Our target is a density of 4.015 g/cm³ for Ga8AsP7 (F-43m), within 0.007 g/cm³. We vary the biaxial strain in the (111) plane and calculate each setting with PBE in VASP 6.6.1. We treat the settings as a discrete list: 0, +0.75, +1.5 and +2.25 %. A run at any value outside this list is not possible.

We begin at 0 %, which gives 4.163 g/cm³. The last value is too high, and stretching a crystal usually lowers its density. So we step to +0.75 %, where the calculation returns 4.114 g/cm³. We fit a straight line to the last two runs and read off about +2.27 %. The run at +2.25 %, nearest to that, gives 4.017 g/cm³. This is within the tolerance, so the search stops here.